At which biaxial strain in the (001) plane does the strain normal to the plane of AlInCu2O4 (C2/m) come to 0.9 %, within 0.1 %? We answer this with SevenNet-0 calculations in SevenNet 0.13.0. The available settings are limited to -1, -0.5, +0.5 and +1 %.

At +1 %, the first run gives -0.9 %.

It is known that a crystal that is stretched in a plane usually gets thinner across it. With the value too low, the next setting is -0.5 %, and it gives 0.4 %.

By a straight line through the last two points, the target lies near -1.08 %. At -1 %, the closest available, the result is 0.9 %.

The result meets the target of 0.9 % within tolerance, and the search is complete.